The task is to pick, from 11 crystals of the NiAs type, a crystal with a volume per atom of 17.69 Å³ within 0.70 Å³. We calculate the volume per atom with r2SCAN in the unnamed code, one candidate at a time. The following table gives the known mean atomic mass for every candidate.

```
candidate  mean atomic mass (u)
PtSn                        157
LaAs                        107
NbCu                         78
AuPb                        202
PdSn                        113
NiSn                         89
CaTe                         84
ZrC                          52
AuSi                        113
HfTe                        153
BP                           21
```

In earlier results for crystals of the NiAs type, the mean atomic mass and the volume per atom mostly rise together, those with a higher mean atomic mass having a larger volume per atom. We follow this trend in choosing.

1. The search opens with PdSn, whose volume per atom is 20.12 Å³.
2. The value lies above the target, so the next candidate should have a lower mean atomic mass. We choose NiSn (89 u) and obtain 17.00 Å³.

It matches the target of 17.69 Å³, and the search stops with this crystal.